For Hf3Nb2O10 (I4/mmm), the biaxial strain in the (001) plane is to be found at which the density comes to 8.883 g/cm³ ± 0.040 g/cm³. Each setting is calculated with PET-MAD-S 1.6 in UPET 0.3.1. Calculations are available only at the following settings: -2.4, -1.2, 0, +1.2 and +2.4 %.

We begin at 0 %, which yields 9.239 g/cm³.

Because stretching a crystal usually lowers its density, a result that is too high tells us which side to search next. The protocol takes +2.4 % and obtains 8.890 g/cm³.

That is within the tolerance, and no further run is needed.